**Screening crystals of space group F-43m for a wanted band gap**

Among 9 crystals of space group F-43m, the goal is a band gap of 4.2 eV, within 0.1 eV. Candidates are calculated individually with HSE03 using VASP 6.6.1. For the structures themselves, a relaxation with PBEsol was done first, and these calculations start from it.

For each candidate, the known mean atomic mass is given in the following table.

| candidate | mean atomic mass (u) |
|---|---|
| ZrSi4GeN8 | 27.73 |
| MgAl4CoO8 | 22.80 |
| TaPbSbO6 | 67.32 |
| GaAlAs2 | 61.64 |
| CsRbGeI6 | 116.93 |
| CaTaSbO6 | 48.75 |
| SnSiO4 | 35.13 |
| TiNi4GeO8 | 34.52 |
| CsRbPdCl6 | 59.72 |

Earlier results for crystals of space group F-43m suggest that a higher mean atomic mass usually goes with a smaller band gap, and we use that to guide the choice.

First up is CsRbPdCl6, and its band gap is 2.2 eV. That falls short, so the next candidate is MgAl4CoO8, with a lower mean atomic mass of 22.80 u. Its result is 4.8 eV. The linear estimate from the last two results is a mean atomic mass of roughly 31.32 u. TiNi4GeO8, with 34.52 u, is the closest of those left, and its result is 3.5 eV. A linear estimate based on the last two results points to a mean atomic mass of around 28.21 u. I took ZrSi4GeN8, whose mean atomic mass of 27.73 u is closest, and got 4.1 eV. That is within tolerance, so this crystal is the answer to the search.